Looking through crystals of two elements for the right minimum direct gap

Among 8 crystals of two elements, I looked for one with a minimum direct gap of 0.759 eV, within 0.100 eV, calculating one at a time with optB88-vdW in Quantum ESPRESSO. These calculations start from structures that had already been relaxed with PBE. For guidance I had the mean atomic mass of all candidates already, as in this table.

```
candidate,structure,mean atomic mass (u)
ZrO2,P2_1/c,41.1
WO3,P2_1/c,58.0
HfO2,fluorite,70.2
In2O3,R-3c,55.5
ZnO,wurtzite,40.7
HfO2,P2_1/c,70.2
In2O3,Ia-3,55.5
La2O3,Ia-3,65.2
```

To choose, I relied on what earlier results show for crystals of two elements: where the mean atomic mass is higher, the minimum direct gap is mostly larger too.

La2O3 came first and gave 3.618 eV.

Since the result was too high, I moved to a crystal with a lower mean atomic mass, ZrO2 (41.1 u), and got 3.695 eV.

That moved away from the target. So for ZrO2 the mean atomic mass alone doesn't decide it. To bring the value down, I chose ZnO, with a lower mean atomic mass of 40.7 u, and it gave 0.746 eV.

That puts it within the tolerance, so I stopped the search with this crystal.